To locate the biaxial strain in the (001) plane giving a band gap of 0.58 eV (within 0.01 eV) for SnO2 (rutile), a series of PBEsol+D3 calculations was run in SIESTA. The grid of settings comprised -3, -2, -1 and 0 % only.

At 0 %, the initial calculation yielded 0.40 eV.

Since the result from the extreme setting used first was too low, all remaining candidates lay on one side of it. The run with -2 % followed and yielded 0.58 eV. The value was within the tolerance, and the search was complete after two runs.